# Determination of the pressure that gives Li2TaNbO6 (R-3) a prescribed mean nearest-neighbour distance

The mean nearest-neighbour distance of Li2TaNbO6 (R-3) depends on the pressure. The setting at which it reaches 1.9459 Å, within 0.0040 Å, is located here by calculations with CHGNet 0.3.0 in the chgnet package. It should be understood that results can be obtained solely at 0, 3, 6, 9 and 12 GPa.

The initial run is made at 6 GPa. It gives 1.9646 Å. The next run uses 12 GPa and gives 1.9243 Å. This setting was chosen because the value so far was too high, and pressure usually brings the atoms closer together.

A linear estimate from the last two results places the target near 8.8 GPa. The run is therefore made at 9 GPa, the closest setting available, and yields 1.9457 Å. This value lies within the tolerance, so no further runs are needed.